### Finding the biaxial strain in the (110) plane that gives MgScAg2 (Heusler) a target volume per atom

The task is to find the biaxial strain in the (110) plane at which MgScAg2 (Heusler) has a volume per atom of 19.3 Å³, to within 0.1 Å³. The calculations use PBE in SIESTA. Keep in mind that runs are possible only at -3.6, -2.4, -1.2 and 0 %.

We begin with -3.6 %, which gives 18.4 Å³.

At this point the value is too low. Recall that stretching a crystal usually gives it more volume. Following this, we move to -2.4 %, which gives 18.7 Å³.

From the last two runs, a straight line suggests 0.0 %. We take the nearest available setting, 0 %, and obtain 19.3 Å³.

This is close enough to 19.3 Å³, so the search is complete after three runs.